Finding the pressure at which BeTe (zinc blende) reaches a given Young's modulus

Question: which pressure gives BeTe (zinc blende) a Young's modulus of 106.67 GPa, to within 0.70 GPa? Runs with Quantum ESPRESSO at the PBEsol level settle it. The calculations are limited to 0, 2, 4 and 6 GPa.

Starting at 0 GPa, we obtain 101.17 GPa. Since the first run was already at an end of the range and came out too low, all remaining settings lie on one side. 2 GPa is next and gives 106.66 GPa. That is within tolerance, so no further run is needed. The search took two runs.